Among 13 crystals that contain arsenic, one with a minimum direct gap of 2.02 eV within 0.06 eV is searched for. Each candidate is calculated in turn with PBEsol using GPAW 26.7.0. The crystal structures were relaxed with r2SCAN before these calculations.

Each candidate is listed below together with its known mean atomic mass.

```
candidate        structure  mean atomic mass (u)
B3SbAsP               P3m1                  43.3
AlInAs2               P3m1                  72.9
AlGaIn2As4              Cm                  78.3
Ga3SbAsP              Imm2                  72.8
AlInAs2                R3m                  72.9
NbAsO4                 P-1                  38.6
B3SbAs2               Imm2                  50.7
Al2GaSb2As            Imm2                  73.7
Sc3Al3Ga2As8          Cmm2                  59.7
ZrRhAs        half-Heusler                  89.7
TiRhAs        half-Heusler                  75.2
Ca2Mg4Bi3As           P3m1                  87.9
Al4As3P               Amm2                  45.5
```

The choice is guided by a trend seen in earlier results for crystals that contain arsenic: as the mean atomic mass rises, the minimum direct gap mostly falls.

1. The first candidate is AlInAs2 (P3m1), with a minimum direct gap of 0.49 eV.
2. This is too low, so a crystal with a lower mean atomic mass is taken next: NbAsO4, with 38.6 u. It gives 2.05 eV.

NbAsO4 meets the target of 2.02 eV with 2.05 eV, after two runs.